Calculations with MACE at the MACE-MPA-0 level are employed to determine the share of Sr replaced by Ba at which the density of Sr2I2O (Ibam) equals 4.60 g/cm³ within 0.02 g/cm³. Only the settings 0, 25, 50, 75 and 100 % are accessible to the calculations, which restricts the comparison to these points.

The opening run is made at 50 % and returns 4.67 g/cm³.

This value is too high, and since a single run cannot show which direction to take, a second run is made at 0 %, giving 4.49 g/cm³.

Linear estimation from the two most recent results places the target near 31 %. The closest setting on offer is 25 %, where the result is 4.59 g/cm³.

The result is therefore close enough to the target, and the search concluded after three runs.